## Screening crystals of space group Imm2 by bulk modulus

Here I try to find, out of 12 crystals of space group Imm2, one whose bulk modulus is 67 GPa within 6 GPa. Each candidate is calculated separately with r2SCAN in the unnamed code. The volume per atom of each candidate is known from earlier calculations and is listed below.

```
candidate    volume per atom (Å³)
AlIn2Sb3                     33.1
Al5AsP3N                     18.4
TaNbBi2                      22.9
BaSrCa2Sb2O                  30.0
ZnHg2S3                      23.6
AlGaInP3                     22.1
SiGe3Sn2                     26.0
ScAu7Pt                      17.4
TaVN2                         9.7
HfAu7Pt                      17.6
TiSnP2N6                     13.3
Sr2Ca2Bi2O                   29.4
```

My choice was guided by earlier results for crystals of space group Imm2. In these, a larger volume per atom mostly comes with a lower bulk modulus.

Starting with TiSnP2N6, I obtain a bulk modulus of 178 GPa. Since the value is above the target, I choose AlGaInP3, whose volume per atom is larger at 22.1 Å³. Its result is 81 GPa. A linear estimate from the last two results points to a volume per atom near 23.4 Å³. The closest remaining candidate is ZnHg2S3, at 23.6 Å³, which gives 64 GPa. This is the crystal I was looking for.